Finding the biaxial strain in the (11-20) plane at which GaP (R-3m) reaches a given volume per atom

The question was which biaxial strain in the (11-20) plane gave GaP (R-3m) a volume per atom of 20.7 Å³, within 0.1 Å³. It was answered with calculations using PBE in VASP. The set of settings at which runs could be made was restricted to -1, 0, +1 and +2 %.

At 0 %, the first run gave 21.0 Å³. At this point the result was too high. It is known that stretching a crystal usually gives it more volume. The search therefore moved to -1 %, which gave 20.7 Å³. With the result within the tolerance around the target of 20.7 Å³, the search was complete after two runs.